### How I found the biaxial strain in the (0001) plane for a chosen volume per atom in BN (P6_3/mmc)

At what biaxial strain in the (0001) plane does BN (P6_3/mmc) reach a volume per atom of 9.41 Å³, within 0.05 Å³? I worked it out with GFN1-xTB calculations in tblite 0.8.0. I can only run the calculations at -3, -1.5, 0, +1.5 and +3 %, so the answer has to come from one of those settings.

I started at 0 % and got 9.19 Å³. The current value is too low. I went to +3 % because stretching a crystal usually gives it more volume, and that run returned 9.65 Å³. A linear estimate from the last two runs gives roughly +1.4 %, so the next run was at +1.5 %, the closest I can do, with 9.42 Å³. This is close enough to 9.41 Å³, so no further runs were needed.